# Adjusting biaxial strain in the (010) plane to reach a chosen mean nearest-neighbour distance in In4AsP3 (Cm)

I wanted to find the biaxial strain in the (010) plane at which the mean nearest-neighbour distance of In4AsP3 (Cm) reaches 2.561 Å, within 0.001 Å, using PBEsol calculations in VASP. The available settings are limited to -1, -0.5, 0, +0.5 and +1 %, and I have no runs at any other value.

At 0 %, the first result was 2.554 Å.

At this point the result is too low. I know that stretching a crystal usually moves its atoms apart, so the next setting to try is +1 %. It gave 2.567 Å.

The linear estimate from the two latest runs is +0.54 %. Taking the nearest setting, +0.5 %, I obtained 2.561 Å.

The result lies within the tolerance of the target, so no further runs are needed.